At which share of Sn replaced by Pb does the volume per atom of CdSn3S4 (Pm-3m) reach 23.26 Å³, within 0.08 Å³? Calculations with PBEsol in VASP answer this question. Calculations can only be run at 0, 33.3, 66.7 and 100 %.

A first run at 66.7 % results in 23.77 Å³. With the value above the target and only one run so far, a second run at 0 % is needed. It yields 22.64 Å³. The last two runs, joined by a straight line, point to about 37 %. Taking the nearest setting, 33.3 %, gives 23.22 Å³. Since the result falls within the tolerance of the target, the search ends.

Listed in the following table are all runs, in the order they were made.

| share replaced (%) | volume per atom (Å³) |
|---|---|
| 66.7 | 23.77 |
| 0 | 22.64 |
| 33.3 | 23.22 |